Reaching a set lattice parameter c in SrCaO2 (R-3m) by varying the pressure

Which pressure puts the lattice parameter c of SrCaO2 (R-3m) at 17.25 Å, within 0.01 Å? Calculations with rigid-ion Morse in LAMMPS 22 Jul 2025 settle it. Runs are only available at 0, 2, 4 and 6 GPa.

I started at 4 GPa and got 17.04 Å. The value is too low, and since pressure usually shortens the lattice parameters, the next run uses 2 GPa. It gives 17.14 Å. The last two runs, joined by a straight line, put the target near −0.2 GPa. The closest available, 0 GPa, gives 17.25 Å. That is within the tolerance, so the search stops here.